We seek, among 16 crystals that contain copper, a crystal whose basal-plane product of resistivity and mean free path equals 17.117 ×10⁻¹⁶ Ω m² to within 0.400 ×10⁻¹⁶ Ω m². Each candidate is computed in turn with PBEsol in VASP 6.6.1.

As a starting point, the table below gives the volume per atom of each candidate from earlier calculations.

| candidate | structure | volume per atom (Å³) |
|---|---|---|
| LaCu2Ge2 | I4/mmm | 17.6 |
| AlCuIrRu | P4mm | 13.0 |
| Nb2CuRu | P4mm | 15.1 |
| Cu2AgRu | P3m1 | 13.4 |
| CuRh | P-3m1 | 12.6 |
| SrCu2Sb2 | P-3m1 | 23.9 |
| NiCuRu2 | R-3m | 12.3 |
| CuPtIrRu | P4mm | 13.5 |
| AlCu2Se2 | I4/mmm | 17.2 |
| AlCuPt2 | P3m1 | 14.0 |
| ScCu3 | I4/mmm | 13.7 |
| Al4CuIr | I422 | 15.0 |
| Ti2CoCu | P4mm | 13.3 |
| Cu2Au2BiSb | I4mm | 18.9 |
| LiCu | P4/mmm | 12.3 |
| Ta2AlCu | P4/mmm | 15.5 |

Earlier results for crystals that contain copper indicate that those with a larger volume per atom mostly have a larger basal-plane product of resistivity and mean free path, which is used to guide the search.

First in line is Cu2Au2BiSb, with a basal-plane product of resistivity and mean free path of 9.519 ×10⁻¹⁶ Ω m². A larger volume per atom is needed, and SrCu2Sb2 (23.9 Å³) is calculated next, returning 17.130 ×10⁻¹⁶ Ω m². The result matches the target of 17.117 ×10⁻¹⁶ Ω m², so this crystal is the one sought.